The question was which of 8 crystals that contain oxygen had a basal-plane lattice thermal conductivity at 300 K of 15.95 W/(m K), within 0.20 W/(m K). It was answered by r2SCAN calculations in VASP, one candidate after another. Each candidate's mean atomic mass was known beforehand, as listed here.

```
candidate  structure  mean atomic mass (u)
Zr3HfO8        I-42m                  48.3
Mg3Cd2O5        R-3m                  37.8
HfO2        P4_2/nmc                  70.2
CsAlC2O6         R-3                  28.0
Mg2ZnCdO4       R-3m                  36.3
ZrHfO4        I4_1/a                  55.6
Al2CO           R-3m                  20.5
Na2O          rutile                  20.7
```

Candidates were chosen using a trend seen in earlier results for crystals that contain oxygen, where a higher mean atomic mass mostly came with a lower basal-plane lattice thermal conductivity at 300 K.

The first candidate was CsAlC2O6, with a basal-plane lattice thermal conductivity at 300 K of 4.75 W/(m K). The value fell short of the target, so the search moved to a lower mean atomic mass, taking Al2CO (20.5 u). It gave 16.01 W/(m K). The value was within the tolerance, so this crystal was taken as the result of the search.